Problem: which of 17 crystals that contain mercury has a maximum zone-centre phonon frequency without LO shift of 670 cm⁻¹, to within 20 cm⁻¹? We calculate the maximum zone-centre phonon frequency without LO shift with PBEsol in the unnamed plane-wave code, one candidate at a time.

Previous calculations have already given the volume per atom of all candidates, summarised below.

| candidate | volume per atom (Å³) |
|---|---|
| Zn5HgSe2S4 (P3m1) | 21.19 |
| Hg4Se3S (P3m1) | 27.96 |
| Cd3Hg2SeS4 (I-4m2) | 25.62 |
| ZnHgTeSe (P3m1) | 28.24 |
| ZnCdHg4Te6 (Cm) | 33.23 |
| Cu2HgSiSe4 (I-42m) | 22.04 |
| Mg2CdHg3O6 (C2/m) | 14.22 |
| Mg3Hg3Te4Se2 (P3m1) | 31.54 |
| Cd2HgTe3 (Imm2) | 34.27 |
| HgTe (zinc blende) | 34.49 |
| Be2CdHgS4 (P3m1) | 19.21 |
| CdHgSeS (Pmm2) | 26.71 |
| Hg3As2 (Pn-3m) | 26.44 |
| Au2HgSiTe4 (I-42m) | 30.24 |
| BaHgSe2 (R-3m) | 42.72 |
| Cu2HgSnS4 (I-42m) | 20.82 |
| Y4InAgHg2 (R-3m) | 24.52 |

Among crystals that contain mercury, a larger volume per atom has so far mostly gone with a lower maximum zone-centre phonon frequency without LO shift. This guides the choice of the next candidate.

1. Starting with BaHgSe2, we find a maximum zone-centre phonon frequency without LO shift of 255 cm⁻¹.
2. With the value too low, the next choice is Y4InAgHg2, which has a smaller volume per atom of 24.52 Å³ and gives 145 cm⁻¹.
3. The value for Y4InAgHg2 departs from the target, contrary to the guide. The volume per atom is evidently not the only thing that matters, so we keep searching. With the value too low, the next choice is Mg2CdHg3O6, which has a smaller volume per atom of 14.22 Å³ and gives 656 cm⁻¹.

We have found the crystal we were looking for, after three runs.